Search over strain along [0001] under uniaxial stress for a set transverse strain in Hf2WMo3N6 (P3m1)

The question is at what strain along [0001] under uniaxial stress the transverse strain of Hf2WMo3N6 (P3m1) reaches -0.41 %, to within 0.04 %. It is answered by calculations with PBEsol in VASP. Worth bearing in mind that runs are limited to -1.6, -0.8, +0.8 and +1.6 %.

We begin at +0.8 %, which gives -0.22 %. Because a crystal that is stretched in one direction usually shrinks across it, and the current value is too high, +1.6 % is the setting to try next. It gives -0.42 %. That is near enough to -0.41 %. Search finished after two runs.